# Finding the strain along [010] under uniaxial stress that gives V2Mn2O7 (C2/m) the wanted volume per atom

We searched for the strain along [010] under uniaxial stress that brings the volume per atom of V2Mn2O7 (C2/m) to 12.662 Å³ within 0.009 Å³, calculating each setting with PBE in GPAW. The available runs are restricted to -2.4, -1.2, 0, +1.2 and +2.4 %, and intermediate settings were not computed.

At -2.4 %, the starting point, the result is 12.571 Å³. It is known that stretching a crystal usually gives it more volume. As the value so far is too low, the search turned to -1.2 %, where the result was 12.619 Å³. A linear estimate from the last two runs points to about -0.1 %. We used 0 %, as near to this as possible, and found 12.666 Å³. The result falls within the tolerance, so no further runs are needed. In total the search took three runs.